## Searching films that contain cobalt for a target surface energy

Goal of this workflow: among 12 films that contain cobalt, find one whose surface energy is within 0.09 J/m² of 3.47 J/m². The candidates are calculated one at a time in GPAW at the PBEsol level. Earlier calculations give the mean nearest-neighbour distance of all candidates, collected in the following table.

| candidate | crystal structure | film | mean nearest-neighbour distance (Å) |
|---|---|---|---|
| FeCoB(110) | Fmmm | 7.1 Å | 2.03 |
| CoNi2PtSi4(001) | P2_1/m | 7.7 Å | 2.31 |
| CoW2B2(100) | Immm | 9.5 Å | 2.05 |
| CoSi(001) | P2_13 | 6.6 Å | 2.29 |
| ZrCo2Si2(100) | I4/mmm | 7.4 Å | 2.33 |
| GaFe2Co3(110) | P4/mmm | 4.0 Å | 2.35 |
| Co3Ge2(11-20) | P-6m2 | 7.7 Å | 2.33 |
| CoCuTe4(001) | P2_1/c | 9.5 Å | 2.51 |
| FeCoB2(010) | Pmc2_1 | 7.8 Å | 1.91 |
| CoPtSi4(101) | P4/mmm | 9.6 Å | 2.33 |
| Co2B(101) | I4/mcm | 7.9 Å | 2.05 |
| CoCuSi2(010) | Pmc2_1 | 17.0 Å | 2.29 |

In earlier results for films that contain cobalt, the surface energy was mostly lower where the mean nearest-neighbour distance was larger. We use that to pick the next candidate. First up is Co3Ge2(11-20). The calculation gives a surface energy of 1.74 J/m². Since we fell short, the next choice is FeCoB(110), with a smaller mean nearest-neighbour distance of 2.03 Å. Its result is 2.99 J/m². A straight line through the last two results puts the target at a mean nearest-neighbour distance of about 1.91 Å. Of the candidates left, FeCoB2(010) comes nearest with 1.91 Å, and it gives 3.49 J/m². Since the value is within the tolerance, this is the crystal the search was meant to find.